### Finding the share of Si replaced by Ge that gives Si2N2O (Cmc2_1) the wanted band gap

This search concerns Si2N2O (Cmc2_1). We want the share of Si replaced by Ge at which its band gap is 2.6 eV, within 0.1 eV. All runs use PBE+D3(BJ) in CP2K. We did not relax the structures with the same method. The relaxation was done before, with PBE. The available settings are 0, 25, 50, 75 and 100 %. No other values can be used.

The first run is at 0 %. It gives 4.9 eV. The first setting was at the edge of the range. Its result is too high. The remaining settings all lie on one side of it. Next comes 25 %, which gives 4.1 eV.

A linear estimate from the last two runs gives about 72 %. The nearest setting available is 75 %. There we get 3.1 eV. The step helped, but not enough. The next run is further on, at 100 %. It gives 2.6 eV. The result is within the tolerance. The search is done.

The following table gives each run from the steps above, in the order they were made.

\begin{tabular}{lr}
\hline
share replaced (\%) & band gap (eV) \\
\hline
0 & 4.9 \\
25 & 4.1 \\
75 & 3.1 \\
100 & 2.6 \\
\hline
\end{tabular}